The question is at which pressure the lattice parameter a of Ti4Co7Si3Ge3 (R3m) reaches 10.54 Å, within 0.01 Å. I answered it with PBEsol calculations in VASP 6.6.1. The calculations can only be done at 0, 2, 4 and 8 GPa. Any answer has to come from that set.

At 0 GPa, the first calculation comes out at 10.58 Å. The current value is too high, and pressure usually shortens the lattice parameters. That makes 2 GPa the sensible next step. It gave 10.54 Å. That's within the tolerance, so the search is done.